We want to find the pressure at which the volume per atom of K4Cd2CS2 (P4/mmm) reaches 25.681 Å³, within 0.100 Å³. We answer this with calculations using PBE in SIESTA 5.4.2. Only the following settings are possible for the runs: 0, 0.5, 1, 1.5 and 2 GPa.

At 0 GPa, the first run gives 27.933 Å³. It is known that pressure lowers the volume per atom. The current value is too high, so the next setting was 0.5 GPa. This run gave 27.285 Å³. The last step went the right way, but not far enough. So we go further, to 1 GPa. This gives 26.701 Å³. From the last two runs, a straight line puts the target near 1.87 GPa. We use 2 GPa, which is nearest. This gives 25.642 Å³. This is within the tolerance, and the search is finished.